Which of 10 crystals that contain silver comes to a mean nearest-neighbour distance of 2.4153 Å, give or take 0.0300 Å? To find out, PET-OMat-S+D3(BJ) calculations in UPET 0.3.1 are run for one candidate at a time.

For each candidate, the table gives the mean atomic mass, which is known in advance.

| candidate | structure | mean atomic mass (u) |
|---|---|---|
| LiAgB2S4 | I-4 | 33.08 |
| Ag2HgI4 | I-4 | 131.99 |
| Ag2BiPS4 | C2/m | 72.99 |
| In5AgTe8 | C2 | 121.63 |
| GaAgBr4 | C2/m | 82.87 |
| Cu5AgCl6 | P3m1 | 53.19 |
| BaAg2S2 | P-3m1 | 83.44 |
| AgHF2 | R-3m | 36.72 |
| Ba2AgSi3 | Fddd | 77.80 |
| KAgBr2 | P4/mmm | 76.69 |

Earlier results for crystals that contain silver point to a tendency for the mean nearest-neighbour distance to be larger when the mean atomic mass is higher, and the search makes use of this.

The first candidate is LiAgB2S4, with a calculated mean nearest-neighbour distance of 2.0619 Å.

That is too low, so a crystal with a higher mean atomic mass is chosen next: Ag2BiPS4, whose mean atomic mass is 72.99 u. It gives 2.5990 Å.

The last two results, taken on a straight line, point to a mean atomic mass of about 59.34 u, so Cu5AgCl6 is chosen, whose mean atomic mass of 53.19 u is closest among those left. It gives 2.2908 Å.

The search ends here without a match. Taken together, the results so far and the rule that guided the search place the mean atomic mass of the wanted crystal between 53.19 u and 72.99 u, yet none of the untried candidates falls in that range. The closest value found was that of Cu5AgCl6, at 2.2908 Å.